## Search over thickness of a film with (100) faces for a chosen band gap in MgSiO3 (C2/m)

At which thickness of a film with (100) faces does the band gap of MgSiO3 (C2/m) come to 2.938 eV, within 0.020 eV? Calculations with PBEsol in VASP 6.6.1 are used to answer this. Calculations are available only at the following settings: 5.2, 10.3, 15.5 and 20.7 Å.

At 15.5 Å, the first run yields 3.263 eV.
Too high so far. To find out which way to move, a second run is made at 5.2 Å, and it yields 2.928 eV.
This value is acceptable, being within the tolerance, and the search concludes with two runs in all.